Among 10 crystals of three elements, one with a formation energy of −3.09 eV/atom within 0.10 eV/atom is searched for. Each candidate is calculated in turn with PBE+U using VASP. Earlier calculations give the following values of volume per atom for the candidates.

| candidate | volume per atom (Å³) |
|---|---|
| Ho3Mn2O7 (Cmcm) | 12.7 |
| CaCr2F10 (C2) | 15.6 |
| RbV3F10 (Pmma) | 13.7 |
| Ca4GdAu2 (P-1) | 31.5 |
| Mn9Ag2O19 (C2/m) | 11.6 |
| Al3NiO6 (Pc) | 9.0 |
| K6Ni2O5 (C2/m) | 20.0 |
| Eu2In16Ni7 (Cmmm) | 21.1 |
| Gd2In8Co (P4/mmm) | 23.9 |
| Eu2AlHg6 (C2/m) | 27.3 |

For crystals of three elements, earlier calculations indicate that the formation energy is mostly higher where the volume per atom is larger. Candidates are selected with this in mind.

The first candidate is RbV3F10, with a formation energy of −3.20 eV/atom. Since the value is too low, CaCr2F10 is calculated next for its larger volume per atom of 15.6 Å³. The result is −3.04 eV/atom. CaCr2F10 meets the target of −3.09 eV/atom with −3.04 eV/atom, after two runs.